**Finding the wanted band gap among crystals that contain nitrogen**

This exercise looks for a band gap of 1.0 eV, within 0.2 eV, among 12 crystals that contain nitrogen. Candidates are run one after the other with GLLB-SC in GPAW 26.7.0. Before the calculations, each structure was relaxed using PBEsol.

The following table gives the known mean atomic mass for each candidate.

| candidate | mean atomic mass (u) |
|---|---|
| YScAlN3 (Imm2) | 33.8 |
| AlIn3N4 (P3m1) | 53.4 |
| Hf3N4 (Fd-3m) | 84.5 |
| Zr2SiN4 (Pm) | 38.1 |
| Si5CN8 (I-4) | 18.9 |
| SrSiN2 (Cmce) | 35.9 |
| Ga3NO3 (P6_3/m) | 38.7 |
| Si2PbN4 (Imma) | 45.6 |
| HfSnN2 (Ima2) | 81.3 |
| Al5GaN6 (P3m1) | 24.1 |
| ZnGeN2 (R-3m) | 41.5 |
| AlGaB2N4 (Cm) | 21.8 |

The search is guided by earlier results for crystals that contain nitrogen: where the mean atomic mass is higher, the band gap is mostly smaller.

Starting with Si5CN8, we get 4.3 eV. The result exceeds the target. We pick a crystal with a higher mean atomic mass, AlIn3N4 at 53.4 u, and obtain 1.0 eV. With this result the target of 1.0 eV is met, and the search among the crystals is complete.